**Determination of the pressure that yields a target density in HfTiNb2O8 (Pm)**

For HfTiNb2O8 (Pm), the pressure is sought at which the density comes to 6.526 g/cm³, with a tolerance of 0.010 g/cm³. The runs are r2SCAN calculations performed in VASP 6.6.1. Calculations can be carried out only at 0, 2, 4 and 8 GPa.

The initial run is made at 0 GPa and yields 6.417 g/cm³. The current value is too low. It is known that pressure raises the density. The search therefore moves to 2 GPa, which yields 6.471 g/cm³. From a linear estimate based on the last two runs, the target lies at about 4.0 GPa. The next run is therefore made at 4 GPa, the nearest available setting, and gives 6.523 g/cm³. The result is within the tolerance, so the search is complete after three runs.